Calculations with r2SCAN in Quantum ESPRESSO were used to find the pressure at which the band gap of LiBr (rock salt) is 6.433 eV, within 0.006 eV. Before these calculations, all crystal structures were relaxed with PBEsol. There are no runs outside 0, 5, 10 and 15 GPa, so intermediate settings cannot be checked.

At 0 GPa the result is 5.930 eV. Result of the first run is too low, and it was taken at the outermost setting. The search therefore continues on the only side left, with 10 GPa, giving 6.431 eV. The target was 6.433 eV, and this result is within the tolerance, which ends the search.